Our aim is a strain normal to the plane of 0.970 % for TiTa2NbC4 (Cmmm), within 0.090 %, by choosing the biaxial strain in the (001) plane. We find the right setting through PBE calculations done with CP2K 2026.2. We are restricted here to a fixed set of settings, namely -1.6, -0.8, +0.8 and +1.6 %.

A first run at +1.6 % gives a value of -0.873 %.

The result is too low. Physics helps with the next choice here: a crystal that is stretched in a plane usually gets thinner across it. Following this, we move to +0.8 %, which gives -0.453 %.

Fitting a straight line to the last two points, we expect the target at roughly -1.91 %. The closest available choice, -1.6 %, yields 0.962 %.

Since this falls within the tolerance, the search ends after three runs.